I looked for the strain along [0001] under uniaxial stress that brings the mean nearest-neighbour distance of In4As2PN (R3m) to 2.4625 Å, within 0.0006 Å, using PBE in VASP 6.6.1 and trying one setting after another. Runs are possible only at -4.5, -3, -1.5 and 0 %, so that is the set of settings to choose from.

I started at 0 % and got 2.4669 Å. The value so far was too high, and since stretching a crystal usually moves its atoms apart, the next setting had to lie on the side that corrects this. I chose −1.5 %, which gave 2.4627 Å. Since this lies within the tolerance, the search was complete after two runs.